One candidate at a time, LDA calculations in SIESTA 5.4.2 give the volume per atom of 13 crystals that contain phosphorus, until one reaches 17.9 Å³ within 0.4 Å³.

For all candidates, the mean atomic mass is known beforehand:

```
candidate,structure,mean atomic mass (u)
Li2CuPS4,I-4,30
CrP,NiAs type,41
Al3Ga3P5N,Pmm2,38
Al4SbAsP2,I-42m,46
RuP2,Pnnm,54
Al2Ga2As3P,Pm,56
BaNi2AsP,I4mm,72
In5As3P2,R3m,86
Al3Ga3SbAs3P2,Cm,58
AlGaIn2As2P2,Pm,67
B5SbAs2P2,R3m,39
InBPN,P3m1,43
Al4AsP3,P-43m,34
```

The choice of candidate follows a trend from earlier results for crystals that contain phosphorus: where the mean atomic mass is higher, the volume per atom is mostly larger as well.

1. Calculation of Al4AsP3 comes first and gives 20.7 Å³.
2. Since the value is above the target, a crystal with a lower mean atomic mass is chosen next. This is Li2CuPS4, at 30 u, and it gives 17.7 Å³.

Li2CuPS4 meets the target of 17.9 Å³ with 17.7 Å³, after two runs.